Worked example: a target work function among films that contain magnesium

Exercise: which of 10 films that contain magnesium has a work function of 3.7 eV, within 0.1 eV? The work function is calculated with PBEsol in GPAW, one candidate at a time. Start from mean nearest-neighbour distance, known for each candidate from earlier calculations.

| candidate | crystal structure | film | mean nearest-neighbour distance (Å) |
|---|---|---|---|
| Mg2Cu3Si(10-10) | P6_3/mmc | 4.3 Å | 2.5248 |
| MgTiAu2Ge2(11-20) | R3m | 8.6 Å | 2.6185 |
| Mg3Ni2O5(001) | – | 10 Å, Ni at the surface | 2.0686 |
| MgBi(11-20) | WC type | 9.1 Å | 3.0074 |
| CaMg2Cd3Au6(110) | – | 7 Å, Mg at the surface | 2.8503 |
| MgZn2(001) | C2/c | 9.7 Å | 2.7232 |
| MgAu(110) | CsCl type | 20.8 Å | 2.8078 |
| MgCuSn(110) | half-Heusler | 8.7 Å | 2.6233 |
| LaMgTi2(111) | – | 9 Å, Ti at the surface | 2.9398 |
| MgCuBi(110) | half-Heusler | 9.0 Å | 2.6709 |

Use the trend found earlier for films that contain magnesium: a larger mean nearest-neighbour distance mostly means a smaller work function. First, MgCuSn(110). Its work function comes out as 4.3 eV. The result is above the target, so we move to a larger mean nearest-neighbour distance and take MgBi(11-20), at 3.0074 Å. Result: 3.7 eV. This is the crystal sought, found after two runs.